# Finding the biaxial strain in the (100) plane that gives GaB2P3 (Cmc2_1) a chosen density

The biaxial strain in the (100) plane is varied until the density of GaB2P3 (Cmc2_1) comes to 3.498 g/cm³, within 0.004 g/cm³. The runs use CHGNet 0.3.0 in the chgnet package. Runs can only be done at -1.2, 0, +1.2 and +2.4 %.

The first setting is 0 %, and it gives 3.551 g/cm³. So far the result is too high. It is known that stretching a crystal usually lowers its density. This points to +1.2 % as the next setting, which gives 3.519 g/cm³. Drawing a straight line through the last two results puts the target near +2.0 %. The next run is at +2.4 %, the nearest setting available, and gives 3.497 g/cm³. This result is close enough to the target, so no further run is needed.

The following table gives each run in sequence, from first to last.

| strain (%) | density (g/cm³) |
|---|---|
| 0 | 3.551 |
| 1.2 | 3.519 |
| 2.4 | 3.497 |